# A crystal with a set work function, sought among films with (11-20) faces

Target: a work function of 3.7 eV, within 0.1 eV, among 8 films with (11-20) faces. Each candidate is calculated in turn with r2SCAN+SOC in the unnamed plane-wave code. Values of mean nearest-neighbour distance from earlier calculations are given for each candidate in the table below.

| candidate | crystal structure | film | mean nearest-neighbour distance (Å) |
|---|---|---|---|
| MoP(11-20) | WC type | 8.1 Å | 2.41 |
| Mg2PtSn(11-20) | P6_3/mmc | 11.5 Å | 2.68 |
| SrAlGe(11-20) | P-6m2 | 12.9 Å | 2.78 |
| Si6GeC(11-20) | R3m | 5.5 Å | 2.16 |
| AgPtBi2(11-20) | P-3m1 | 8.9 Å | 2.78 |
| Zr2S(11-20) | CdI2 type | 3.5 Å | 2.58 |
| V6Mo(11-20) | R-3 | 16.7 Å | 2.50 |
| BaPdAs(11-20) | P-6m2 | 10.8 Å | 2.75 |

Earlier results for films with (11-20) faces show that those with a larger mean nearest-neighbour distance mostly have a smaller work function. This was used to guide the choice.

1. The search starts with Mg2PtSn(11-20), for which a work function of 4.2 eV is obtained.
2. The value lies above the target. A larger mean nearest-neighbour distance is therefore sought, and SrAlGe(11-20), at 2.78 Å, gives 3.7 eV.

This crystal meets the target. The search was completed in two runs.